## Target maximum zone-centre phonon frequency without LO shift in crystals of space group Pmm2

Which of 10 crystals of space group Pmm2 has a maximum zone-centre phonon frequency without LO shift of 586.7 cm⁻¹ within 20.0 cm⁻¹? Candidates calculated in turn with PET-OMAD-S using UPET. Mean atomic mass of each candidate, already known:

| candidate | mean atomic mass (u) |
|---|---|
| GaCu6Si | 59.89 |
| HfW3Si4 | 105.29 |
| Ga6Sb3AsP2 | 76.71 |
| GaCu6Sn | 71.21 |
| Ba2GaPO6 | 47.14 |
| Cu3Ag3SnSb | 94.34 |
| GaCu6Ge | 65.45 |
| NbRuN2 | 55.50 |
| AlGaIn2P4 | 56.28 |
| CdHgTeSe | 129.89 |

The choice of candidates relies on earlier results for crystals of space group Pmm2, in which a higher mean atomic mass has mostly come with a lower maximum zone-centre phonon frequency without LO shift.

The first candidate, GaCu6Ge, gives 242.2 cm⁻¹.

To bring the result up, Ba2GaPO6 is calculated next, with a lower mean atomic mass of 47.14 u. It gives 943.5 cm⁻¹.

Linear estimate: mean atomic mass about 56.46 u. Closest remaining candidate AlGaIn2P4 (56.28 u): 406.9 cm⁻¹.

Estimate by straight line: mean atomic mass ≈ 53.22 u. Next NbRuN2 (55.50 u): 588.1 cm⁻¹.

Accepted as the crystal looked for. Total: four runs.